Calculations with LDA in VASP 6.6.1 locate the biaxial strain in the (001) plane at which the mean nearest-neighbour distance of KLaTi2O6 (P4/mmm) comes to 2.091 Å, accepting a deviation of 0.002 Å. We compute this quantity only at -2, -1, 0, +1 and +2 %.

We start at 0 % and obtain 2.074 Å. Because stretching a crystal usually moves its atoms apart and the present value is too low, we choose +2 % as the next setting. It gives 2.090 Å. With this value inside the tolerance around the target of 2.091 Å, the search concludes.